**A crystal with the wanted band gap among crystals that contain germanium**

Using GPAW with HSE06@PBE, I went through 14 crystals that contain germanium one at a time to find one with a band gap of 2.68 eV, within 0.20 eV. Before these calculations, the structures had been relaxed with PBEsol. For reference, the mean atomic mass of each candidate, known beforehand:

\begin{tabular}{lr}
\hline
candidate & mean atomic mass (u) \\
\hline
Zn3In2GeO8 (Cm) & 44.74 \\
ZnGeO3 (R-3c) & 37.20 \\
GeSiC2 (P-4m2) & 31.18 \\
SiGeCO6 (P2) & 23.19 \\
Mg2SiGeO6 (R3) & 24.53 \\
Si3Ge2 (C2/m) & 45.90 \\
GeS2 (P6\_222) & 45.58 \\
Ag2GePbS4 (Fmm2) & 77.98 \\
SiGe (C2/m) & 50.36 \\
GeSnBi2Te5 (P1) & 138.59 \\
Ba6SiGeO10 (I-42m) & 60.26 \\
Cs2Ge2Br3Cl3 (P-4m2) & 75.71 \\
WGe2O5 (C2/m) & 51.14 \\
SiGeSn2O8 (P-4m2) & 38.84 \\
\hline
\end{tabular}

Guide for the choice: in earlier results for crystals that contain germanium, those with a higher mean atomic mass mostly have a smaller band gap.

1. I started with GeS2, which gives a band gap of 1.96 eV.
2. That's too low, so next is a crystal with a lower mean atomic mass: ZnGeO3, at 37.20 u. It gives 3.36 eV.
3. A linear estimate from the two most recent results suggests a mean atomic mass of approximately 41.27 u. The nearest remaining candidate is SiGeSn2O8, with 38.84 u, which yields 4.40 eV.
4. With SiGeSn2O8, the result moved off target despite its mean atomic mass. The search goes on. Since the value exceeds the target, a candidate with a higher mean atomic mass is chosen, namely Zn3In2GeO8 (44.74 u). The calculation yields 2.63 eV.

That matches the target of 2.68 eV, and the search is done after four runs.